**Finding the pressure at which Li2BiSbO6 (P4/m) reaches a given band gap**

The target is a band gap of 0.17 eV for Li2BiSbO6 (P4/m), within 0.02 eV, and the setting to find is the pressure. The runs used PBE in Quantum ESPRESSO. The setup allows runs at 0, 6, 9 and 12 GPa and at no other settings.

The first run, at 0 GPa, gives 0.00 eV.

With the first run at the limit of the range giving a value that was too low, every remaining setting lies on one side of it. Next in line was 6 GPa, which gave 0.16 eV.

This meets the target of 0.17 eV within the tolerance, and the search stops after two runs.